Screening crystals of space group P4/mmm that contain molybdenum for a target longitudinal speed of sound

Which of 12 crystals of space group P4/mmm that contain molybdenum has a longitudinal speed of sound of 4.87 km/s, within 0.10 km/s? We calculate the longitudinal speed of sound one candidate at a time with PET-OMat-S in UPET. From earlier calculations, the candidates have the following values of volume per atom.

```
candidate	volume per atom (Å³)
K2HfMoO6	13.39
TiTa2Mo3	16.53
K2TiMoO6	12.41
TaW2Mo	16.51
Ta3NbMo4	16.87
MoSeO2	18.29
K2RuMoO6	12.24
Ti3Ni2Mo	14.37
Ru2WMo	14.92
TaCo6Mo	11.76
NbMoCN	10.73
K2ZrMoO6	13.62
```

We are guided by a trend from earlier results for crystals of space group P4/mmm that contain molybdenum: a larger volume per atom mostly comes with a lower longitudinal speed of sound.

1. Our first calculation, for K2HfMoO6, yields 7.08 km/s.
2. The result is above the target. Next is Ta3NbMo4, with a larger volume per atom of 16.87 Å³, giving 4.87 km/s.

This crystal is the one we were looking for, and the search ends here after two runs.